### Matching a wanted minimum direct gap among crystals of space group P3m1

The task: find, among 14 crystals of space group P3m1, a crystal whose minimum direct gap comes within 0.1 eV of 2.5 eV. GPAW 26.7.0 computes one candidate after the other with LDA. All calculations start from crystal structures that PBEsol has already relaxed.

The search can draw on the mean atomic mass, known for all candidates and listed below.

```
candidate	mean atomic mass (u)
YScAlN3	33.81
YAl3N4	28.23
Zn6Cd2Se3S5	63.39
AlGa2P3	43.23
AlGa2As2P	57.87
MgZnCdO3	41.68
YScInN3	48.45
YScGaN3	40.93
Zn2TeS	72.60
MgCdTe2	97.98
ScGaIn2P4	58.53
AuAsTe2	131.77
Mg4SiSnO8	26.57
MgZn3O4	35.56
```

Earlier data on crystals of space group P3m1 suggest that the mean atomic mass and the minimum direct gap move apart: a higher mean atomic mass mostly comes with a smaller minimum direct gap. The choice of candidates follows this.

The first candidate is Zn2TeS, and its minimum direct gap comes out at 0.2 eV. To raise the value, we try Mg4SiSnO8, with a mean atomic mass of 26.57 u, which is lower. It returns 2.9 eV. A straight line through the last two results puts the target at a mean atomic mass of about 33.39 u. Of the remaining candidates, YScAlN3 comes nearest with 33.81 u, and it gives 1.4 eV. Drawing a straight line through the latest two points, we expect the target at a mean atomic mass of about 28.50 u. YAl3N4, with 28.23 u, is the nearest choice and returns 2.5 eV. The result meets the target of 2.5 eV, so this crystal is the answer.